# Pressure required for a given maximum zone-centre phonon frequency without LO shift of CsBr (CsCl type)

The objective is a maximum zone-centre phonon frequency without LO shift of 107.0 cm⁻¹ for CsBr (CsCl type), to within 3.0 cm⁻¹, by adjusting the pressure. Each run is a PET-OMAD-S calculation in UPET 0.3.1. Calculations are available only at the following settings: 0, 2, 4 and 8 GPa.

An initial run is made at 0 GPa and gives 67.2 cm⁻¹. The first run, at the extreme setting, fell short of the target. The search is thus confined to one side, and the next run, at 4 GPa, gives 105.5 cm⁻¹. This satisfies the tolerance, and the search is concluded.